Target: a minimum direct gap of 3.20 eV, within 0.10 eV, among 13 crystals that contain nitrogen. Each candidate is calculated in turn with PW91 in FLEUR. The underlying structures come from a prior relaxation with PBEsol.

The candidates, with their known mean atomic mass:

| candidate | mean atomic mass (u) |
|---|---|
| ScAlInN3 (Imm2) | 38 |
| BN (zinc blende) | 12 |
| GaAlN2 (P3m1) | 31 |
| CaLi4N2 (I4_1/amd) | 14 |
| AlN (wurtzite) | 20 |
| ScAl2InN4 (P4mm) | 34 |
| GaInN2 (P3m1) | 53 |
| InAlN2 (R-3m) | 42 |
| YIn2N3 (Immm) | 60 |
| Si3N4 (I-43d) | 20 |
| ScInN2 (R-3m) | 47 |
| Al2GaN3 (I-4m2) | 28 |
| Sc4AlN5 (R-3m) | 28 |

For crystals that contain nitrogen, earlier results show that a higher mean atomic mass mostly goes with a smaller minimum direct gap, and the choice of candidates follows this.

The first candidate is GaInN2, with a minimum direct gap of 0.36 eV. To raise the result, ScAl2InN4 is chosen for its lower mean atomic mass of 34 u. It gives 0.81 eV. The value is below the target. A candidate with a lower mean atomic mass, AlN at 20 u, gives 4.21 eV. Since the value exceeds the target, Al2GaN3 follows, with a higher mean atomic mass (28 u) and a result of 3.23 eV. The result is within tolerance, and the search ends with this crystal after four runs.